At what biaxial strain in the (001) plane is the strain normal to the plane of Ni2Pt2Si3Ge (Pm) -1.58 %, to within 0.20 %? We find out with PBEsol calculations in VASP. Runs are possible only at -1.6, -0.8, +0.8 and +1.6 %.

The first try uses -1.6 % and yields 1.82 %. The value so far is too high. Since a crystal that is stretched in a plane usually gets thinner across it, the next run uses +0.8 %. It gives -0.84 %.

The last two runs, joined by a straight line, point to about +1.47 %. The next run, at +1.6 %, the nearest available setting, gives -1.64 %. The result is close enough to the target of -1.58 %. The search stops here.